In this part we want to find which of 8 point defects in crystals that contain tungsten has a substitution energy of -0.6 eV, within 0.1 eV. The substitution energy is calculated for one candidate at a time with PET-MAD-S 1.6 in UPET. For each candidate, the change in volume per atom is known from previous calculations:

\begin{tabular}{lrrr}
\hline
candidate & crystal structure & defect & change in volume (\%) \\
\hline
W2C & P-31m & B-doped, cell of 27 atoms & 0.476 \\
TaAl5CuW & P4/mmm & Ag-doped, cell of 32 atoms & 1.364 \\
W4Mo & R-3m & V-doped, cell of 35 atoms & -0.381 \\
ZrTa2WC4 & Cmmm & Mo-doped, cell of 32 atoms & 0.015 \\
WSiGe & I4mm & Al-doped, cell of 27 atoms & 0.434 \\
Al5AuW2 & P4/mmm & Li-doped, cell of 32 atoms & -1.244 \\
AlOs2W & Heusler & Ge-doped, cell of 32 atoms & 0.114 \\
TaW2MoN4 & P-3m1 & V-doped, cell of 32 atoms & -1.013 \\
\hline
\end{tabular}

Among point defects in crystals that contain tungsten, earlier results show that a higher substitution energy is mostly found where the change in volume per atom is larger. This guided our choice.

We started with V-doped W4Mo, which gives -0.4 eV. The value is above the target, so we picked V-doped TaW2MoN4, which has a smaller change in volume per atom (-1.013 %). Its result is -0.7 eV. This crystal fits the target of -0.6 eV, and the search ends after two runs.